Calculations with LDA (VWN) in FLEUR, made for one candidate at a time, are to find which of 8 crystals that contain sulfur has an effective electron mass of 0.556 mₑ, within 0.010 mₑ. Relaxation of the crystal structures had been done with rVV10 before the present calculations.

From earlier calculations, the minimum direct gaps of the candidates are as follows.

| candidate | minimum direct gap (eV) |
|---|---|
| GeBiSb3S7 (P3m1) | 0.36 |
| PbAs2Te2S2 (R-3m) | 0.32 |
| WS2 (P6_3/mmc) | 1.66 |
| Sc2Ge2S5 (P-3m1) | 0.95 |
| GeSnS2 (Pmn2_1) | 1.18 |
| Sc2Ge2Se2S3 (P3m1) | 0.87 |
| InGeSb3S7 (P3m1) | 0.48 |
| Mo2SeS3 (P3m1) | 1.15 |

For crystals that contain sulfur, previous results indicate that the effective electron mass is mostly larger where the minimum direct gap is larger. The search uses this to select candidates.

GeSnS2 is taken first, with a result of 0.351 mₑ.

This is too low, so a crystal with a larger minimum direct gap comes next: WS2, with a minimum direct gap of 1.66 eV. It gives 0.559 mₑ.

This crystal meets the target, and the search ends after two runs.